At which biaxial strain in the (0001) plane does the volume per atom of MoC (WC type) reach 10.27 Å³, within 0.02 Å³? Calculations with PET-OMAD-S in UPET answer this. The accessible settings are limited to -0.75, 0, +0.75 and +1.5 %.

A first run at +1.5 % yields 10.40 Å³.

The current value is too high. It is known that stretching a crystal usually gives it more volume, so the search moves to 0 % and obtains 10.16 Å³.

The last two runs, joined by a straight line, reach the target at about +0.69 %. The run at +0.75 %, the nearest setting, yields 10.28 Å³.

The result is within the tolerance, so the search stops here, after three runs.